Among 12 crystals of space group C2 that contain nitrogen, one is sought whose Debye temperature equals 547.7 K, to within 20.0 K. Candidates are calculated one after another with MACE-MPA-0, using MACE 0.3.16.

Previous calculations have established the volume per atom of each candidate, and these values are summarized in the table.

| candidate | volume per atom (Å³) |
|---|---|
| ZrHfTi2Cr2N6 | 10.105 |
| HfTi4RuC2N4 | 9.978 |
| Ga5Sb2AsN2 | 20.048 |
| ZrTi5C2N2 | 12.156 |
| Ga5Sb3N2 | 21.007 |
| ZrHf2Si2GeN8 | 12.289 |
| Ti5NbC2N2 | 11.761 |
| HfTi5C2N2 | 12.076 |
| Ti2Cr6CN3 | 10.220 |
| TaNbN2 | 10.913 |
| Zr3Hf2VN6 | 11.587 |
| Si3Ge3N8 | 10.722 |

The choice of candidates rests on earlier findings for crystals of space group C2 that contain nitrogen, according to which their volumes per atom and Debye temperatures mostly vary in opposite directions.

The search begins with Ga5Sb2AsN2, for which the calculation gives 256.2 K.

Since the value falls short of the target, the search turns to a crystal with a smaller volume per atom, namely ZrHf2Si2GeN8 (12.289 Å³). The result is 455.0 K.

This result is too low, so a crystal with a smaller volume per atom is taken next: HfTi4RuC2N4, whose volume per atom is 9.978 Å³. It gives 662.3 K.

A linear estimate from the last two results puts the target near a volume per atom of 11.256 Å³. Of the candidates still available, Zr3Hf2VN6, at 11.587 Å³, is closest, and its calculation yields 538.8 K.

The value lies within the tolerance of the target, and the crystal sought has been identified after four runs.